Task: among 10 crystals of space group I-42d, find one with a band gap of 4.604 eV ± 0.100 eV. Each candidate is calculated separately with HLE17 in VASP. All crystal structures had been relaxed with HSE06 before these calculations.

The table gives the known mean atomic mass of every candidate.

```
candidate  mean atomic mass (u)
CdGeP2                    61.75
ZnSiAs2                   60.83
GeS2                      45.58
MgSiAs2                   50.56
InAgS2                    71.70
SnO2                      50.24
ZnSiP2                    38.85
GeO2                      34.88
ScAgS2                    54.24
SiO2                      20.03
```

Guide for the choice: in earlier results for crystals of space group I-42d, the band gap was mostly smaller where the mean atomic mass was higher.

Starting with SnO2, the band gap comes out at 3.086 eV.

Too low, so next comes a crystal with a lower mean atomic mass: ZnSiP2, at 38.85 u. It gives 2.341 eV.

The result for ZnSiP2 moved away from the target, against the rule of thumb, so the mean atomic mass is not all that matters. Since that is too low, SiO2, with a lower mean atomic mass of 20.03 u, is next. Result: 7.142 eV.

Linear estimate: mean atomic mass ≈ 29.98 u. Closest remaining candidate: GeO2, at 34.88 u. Result: 4.672 eV.

After four runs, GeO2 gives 4.672 eV, which meets the target.